# Looking through crystals that contain nickel for a set Debye temperature

Here are 12 crystals that contain nickel. We want one whose Debye temperature comes to 412.8 K, within 9.0 K. Candidates are calculated one after another with PET-OMat-S in UPET.

Each candidate's mean nearest-neighbour distance is already known from past calculations. The table gathers them in one place.

<table>
<tr><th>candidate</th><th>structure</th><th>mean nearest-neighbour distance (Å)</th></tr>
<tr><td>Co3Ni2Pt3</td><td>Pmm2</td><td>2.57</td></tr>
<tr><td>Al3NiCuRu</td><td>P3m1</td><td>2.53</td></tr>
<tr><td>Ni2RuSi6</td><td>I4/mmm</td><td>2.37</td></tr>
<tr><td>CoNiCuMo</td><td>I-4m2</td><td>2.54</td></tr>
<tr><td>Ni7RuSi4</td><td>P-3m1</td><td>2.34</td></tr>
<tr><td>ZrNiSi2</td><td>P4/mmm</td><td>2.72</td></tr>
<tr><td>FeNi2Mo2</td><td>C2/m</td><td>2.48</td></tr>
<tr><td>Li2NiCuO4</td><td>I-4m2</td><td>1.96</td></tr>
<tr><td>FeNiPtW</td><td>P4mm</td><td>2.61</td></tr>
<tr><td>TiNiSi</td><td>half-Heusler</td><td>2.41</td></tr>
<tr><td>La2Ni4Si3Ge</td><td>Amm2</td><td>2.51</td></tr>
<tr><td>GdCo2Ni3</td><td>Cmmm</td><td>2.49</td></tr>
</table>

Among crystals that contain nickel, a larger mean nearest-neighbour distance usually goes with a lower Debye temperature. The search uses this as a guide. The search opens with Li2NiCuO4. Its Debye temperature is 643.8 K. The result is too high. The next pick is TiNiSi, with a larger mean nearest-neighbour distance of 2.41 Å. It returns 566.8 K. This is above the target. A candidate with a larger mean nearest-neighbour distance should help, and FeNiPtW has one, at 2.61 Å. Its result is 355.3 K. By a linear estimate, the target sits at a mean nearest-neighbour distance of about 2.56 Å. The best match left is Co3Ni2Pt3, whose mean nearest-neighbour distance is 2.57 Å. The calculation gives 351.5 K. With Co3Ni2Pt3, the value went the wrong way. The mean nearest-neighbour distance clearly does not tell the whole story. We continue. With the value below the target, FeNi2Mo2 is chosen for its smaller mean nearest-neighbour distance of 2.48 Å. Its result is 408.1 K. The result falls within the tolerance. This is the crystal the search set out to find.